For La2O3 (P-3m1), the transverse strain depends on the strain along [1-100] under uniaxial stress. The aim is to find the setting that gives 0.350 % within a tolerance of 0.070 %, and mBEEF calculations in VASP are used for this. It is assumed that runs are possible at -1.5, -0.75, +0.75 and +1.5 % and at no other settings.

The first run, at +0.75 %, gives -0.327 %. It is known that a crystal that is stretched in one direction usually shrinks across it. With the current value too low, the setting is therefore moved to -1.5 %, and 0.760 % is obtained. From a linear estimate based on the last two results, the target should be reached near -0.65 %. The run is therefore made at -0.75 %, the closest setting available, and 0.367 % is obtained. The target of 0.350 % is thus met within the tolerance, and the search is complete after three runs.